**Screening crystals that contain aluminium by elastic constant C12**

The goal here is to find, among 12 crystals that contain aluminium, one with an elastic constant C12 of 146.52 GPa, within 5.00 GPa. Candidates were calculated one after another with optB88-vdW in CP2K.

Earlier calculations give the following values of volume per atom for the candidates.

| candidate | structure | volume per atom (Å³) |
|---|---|---|
| YAlInN3 | P3m1 | 12.20 |
| YScAlN3 | P3m1 | 11.54 |
| AlP | zinc blende | 20.83 |
| AlN | zinc blende | 10.59 |
| AlAs | zinc blende | 23.52 |
| AlGaInAs3 | P3m1 | 25.81 |
| GaAlSb2 | P-4m2 | 30.31 |
| AlGaSbAs | P3m1 | 26.90 |
| AlP | rock salt | 16.47 |
| GaAlP2 | P-4m2 | 20.92 |
| AlSb | zinc blende | 30.33 |
| Al2SbAs | R3m | 26.83 |

Earlier results for crystals that contain aluminium show that those with a larger volume per atom mostly have a lower elastic constant C12. This guides the choice of the next candidate.

First in line is YScAlN3. Its elastic constant C12 is 128.75 GPa.

The result lies below the target. We therefore moved to a smaller volume per atom and tried AlN (10.59 Å³), which gives 145.68 GPa.

So this is the crystal we were after, and no further candidates need checking.